# Protocol: finding a chosen maximum zone-centre phonon frequency without LO shift within a set of crystals of space group Pm

The maximum zone-centre phonon frequency without LO shift is to be calculated with MACE-MPA-0 in MACE 0.3.16, one crystal at a time, until one of 13 crystals of space group Pm is found with a value of 591.54 cm⁻¹, within 10.00 cm⁻¹.

The table gives the known mean atomic mass of all candidates.

| candidate | mean atomic mass (u) |
|---|---|
| Zr3Nb2Cr3N8 | 45 |
| YScGaN3 | 41 |
| Sc3Al3Ga2N8 | 29 |
| TaSiC2 | 58 |
| NiRuSiGe | 65 |
| Ti2Nb2CN | 51 |
| PdPtRu2Si4 | 77 |
| NiPd2IrGe4 | 94 |
| NiPd4Pt3Si8 | 81 |
| Y2GaInN4 | 52 |
| Sc4GaIn3N8 | 44 |
| MnFe3B4 | 33 |
| NiPd2PtSi4 | 72 |

In earlier results for crystals of space group Pm, those with a higher mean atomic mass mostly had a lower maximum zone-centre phonon frequency without LO shift. This trend is used to decide which candidate to try next.

Starting with NiPd2PtSi4, the calculated maximum zone-centre phonon frequency without LO shift is 373.81 cm⁻¹.

The result lies below the target, which points to a lower mean atomic mass. The next candidate is Sc4GaIn3N8, with 44 u, and it gives 573.14 cm⁻¹.

The straight line through the two latest results reaches the target at a mean atomic mass near 41 u, so YScGaN3, at 41 u the nearest remaining choice, is calculated next. It gives 587.57 cm⁻¹.

With this the search is complete. This crystal meets the target of 591.54 cm⁻¹ within the tolerance.